A search among crystals of three elements for a given maximum zone-centre phonon frequency without LO shift

It is asked which of 8 crystals of three elements has a maximum zone-centre phonon frequency without LO shift of 625.9 cm⁻¹, within 10.0 cm⁻¹. The maximum zone-centre phonon frequency without LO shift is calculated with PET-OMAD-S in UPET for one candidate at a time. The table below lists the volume per atom of the candidates, as obtained in earlier calculations.

```
candidate  structure  volume per atom (Å³)
InTl5Bi6      I4/mmm                29.268
Re3Sb2S3       P-62m                17.710
TlPbBr3         R-3c                36.387
In2PN           P3m1                20.177
Sr3BiN         Pm-3m                27.633
Sc5In2N7        C2/m                11.550
Al6Cu3Ir        P3m1                14.837
Al3InSb4       P-43m                30.341
```

The selection makes use of the observation, from earlier results for crystals of three elements, that a larger volume per atom is mostly accompanied by a lower maximum zone-centre phonon frequency without LO shift. The search begins with Re3Sb2S3, and its maximum zone-centre phonon frequency without LO shift is found to be 400.2 cm⁻¹. Since the value falls short of the target, a candidate with a smaller volume per atom is chosen, namely Sc5In2N7 (11.550 Å³). The calculation yields 619.3 cm⁻¹. Since this value lies within the tolerance, the crystal is identified as the one that was sought, two runs having been made in all.